Adjusting biaxial strain in the (0001) plane to reach a given band gap in Al5BN6 (R3)

This search finds the biaxial strain in the (0001) plane for which Al5BN6 (R3) reaches a band gap of 4.25 eV, with a tolerance of 0.02 eV. Runs use PBE in ABINIT. All structures had been relaxed with PBEsol before these calculations. Runs are possible only at -0.5, 0, +0.5 and +1 %.

The first run, at 0 %, gives 4.40 eV. The value is above target. To find the direction, the next run is at -0.5 %: 4.49 eV. A straight-line estimate gives about +0.83 %. The nearest setting, +1 %, yields 4.21 eV. The runs at 0 % and +1 % bracket the target. At +0.5 %, between them, the result is 4.31 eV. Look at +0.5 % and +1 %. No other setting lies between them. The target of 4.25 eV falls between their results. But both results miss the tolerance. So the search ends with +1 % as the closest, at 4.21 eV. Drawing a straight line between the two results gives about +0.80 %.